# Searching crystals that contain zinc for a crystal with the wanted bulk modulus

Which of 15 crystals that contain zinc has a bulk modulus of 116 GPa, to within 6 GPa? I answer it with SevenNet-0 in SevenNet, one candidate after another. The table below lists the formation energy of each candidate from earlier calculations.

```
candidate          formation energy (eV/atom)
MgZnAl4O8 (F-43m)                      −2.839
Zn2PbTe2Se (Cm)                        −0.454
Mg3ZnO4 (P2/m)                         −2.387
YZnGaO4 (R3m)                          −2.366
ZnSiO3 (R-3)                           −2.159
MgZnSi4O10 (Amm2)                      −2.426
Li2ZnGe (Cmcm)                         −0.302
ZnCd3TeSe3 (R3m)                       −0.598
Mg3ZnCdO5 (P2/m)                       −2.072
Zn4Se3S (P-43m)                        −0.737
MgZn2CdO4 (R3m)                        −1.623
ZnSnTeSe (R3m)                         −0.453
Mg6ZnO7 (I4/mmm)                       −2.532
ZnAgSbO4 (I-4)                         −1.025
MgZnCu2O4 (P3m1)                       −1.248
```

Earlier results for crystals that contain zinc show that those with a higher formation energy mostly have a lower bulk modulus, and I use that to guide the choice. First comes Zn4Se3S. Its bulk modulus is 61 GPa. The value is too low. Next is MgZnCu2O4, with a lower formation energy of −1.248 eV/atom, and it gives 119 GPa. It falls within the tolerance, so this crystal is the one, found after two runs.